# Identifying a crystal with a required electron affinity among sheets that contain oxygen

This section describes a search among 10 sheets that contain oxygen for an electron affinity of 4.4 eV (tolerance 0.1 eV). Candidates were calculated sequentially with PBE+D3(BJ) in the unnamed code.

For reference, the values of band gap obtained in earlier calculations are summarised below for all candidates.

```json
[
  {"candidate": "LuBiS2O", "form": "single layer", "band gap (eV)": 0.85},
  {"candidate": "Sn2PbO3", "form": "2 layers", "band gap (eV)": 1.05},
  {"candidate": "Bi2S2O", "form": "2 layers", "band gap (eV)": 0.67},
  {"candidate": "CdMoTeO6", "form": "2 layers", "band gap (eV)": 3.13},
  {"candidate": "AlHO2", "form": "2 layers", "band gap (eV)": 4.45},
  {"candidate": "MgZnH4O4", "form": "3 layers", "band gap (eV)": 2.58},
  {"candidate": "ZnH2O2", "form": "single layer", "band gap (eV)": 2.32},
  {"candidate": "NbI2O", "form": "3 layers", "band gap (eV)": 0.76},
  {"candidate": "As2O3", "form": "2 layers", "band gap (eV)": 3.99},
  {"candidate": "NiO2", "form": "2 layers", "band gap (eV)": 1.04}
]
```

Among sheets that contain oxygen, a larger band gap has in earlier results mostly gone with a smaller electron affinity. The selection of candidates was guided accordingly. The first candidate is AlHO2, for which the electron affinity comes out at 1.3 eV. This is too low, so a crystal with a smaller band gap was chosen next: MgZnH4O4, with a band gap of 2.58 eV. It gives 1.2 eV. The calculation for MgZnH4O4 runs counter to the rule of thumb, indicating that factors other than the band gap also play a role. Since the result is too low, a candidate with a smaller band gap was selected, namely Bi2S2O (0.67 eV), which gives 4.4 eV. The search thus ends with this crystal, whose value agrees with the target of 4.4 eV within the tolerance.